Here the question is at which pressure the minimum direct gap of TiCoSb (half-Heusler) comes to 1.94 eV (within 0.01 eV). Calculations with AM05 in SIESTA 5.4.2 provide the answer. Runs are available at 0, 2, 4 and 8 GPa and at no other settings.

At 0 GPa, the starting point, the result is 1.83 eV. Because the first run was already at a limit of the range and came out too low, the remaining choices all fall on one side. 4 GPa was next in line and produced 1.89 eV. The linear estimate based on the last two runs is about 7.3 GPa. Running at 8 GPa, the nearest setting on offer, gives 1.94 eV. This is close enough to 1.94 eV to satisfy the tolerance, and the search stops at this point.